## Tuning the mean nearest-neighbour distance of Sr3Hf2SnO9 (P-3m1) through the biaxial strain in the (0001) plane

The task is to find the biaxial strain in the (0001) plane at which Sr3Hf2SnO9 (P-3m1) has a mean nearest-neighbour distance of 2.2189 Å. A deviation of 0.0010 Å is allowed. Each run uses PBEsol in VASP. Only a fixed set of settings is available. These are -1.6, -0.8, 0, +0.8 and +1.6 %.

The first run is at -1.6 %. It gives 2.1908 Å. Our value is too low. It is known that stretching a crystal usually moves its atoms apart. This points to 0 % as the next setting. With 0 %, the value is 2.2098 Å. A straight line through the last two runs reaches the target at about +0.77 %. The nearest available setting is +0.8 %. It gives 2.2144 Å. By a straight line through the last two points, the target lies at about +1.58 %. We run at +1.6 %, the nearest setting. This gives 2.2194 Å. This result matches 2.2189 Å within the tolerance. So the search is complete.

The table below lists all runs described above, in the order in which they were made.

| strain (%) | mean nearest-neighbour distance (Å) |
|---|---|
| -1.6 | 2.1908 |
| 0 | 2.2098 |
| 0.8 | 2.2144 |
| 1.6 | 2.2194 |